**Setting the pressure to get the target volume per atom for YCuO2 (P6_3/mmc)**

The question was what pressure brings the volume per atom of YCuO2 (P6_3/mmc) to 15.0 Å³, give or take 0.1 Å³. I searched for the answer with PBE in VASP. The settings available to me are 0, 3, 6, 9 and 12 GPa, and nothing in between.

The first calculation was at 0 GPa. It came out at 15.6 Å³. The last result was too high, and since pressure lowers the volume per atom, 3 GPa was the sensible next setting. That run gave 15.2 Å³. The last step went the right way but not far enough, so I went on to 6 GPa. It gave 14.9 Å³. This meets the target of 15.0 Å³ within the tolerance, and I ended the search after three runs. Exactly 15.0 Å³ should be reached near 5.00 GPa, interpolating between the results.

The table below collects the runs described above, in the order in which I made them.

```
pressure (GPa)  volume per atom (Å³)
0                               15.6
3                               15.2
6                               14.9
```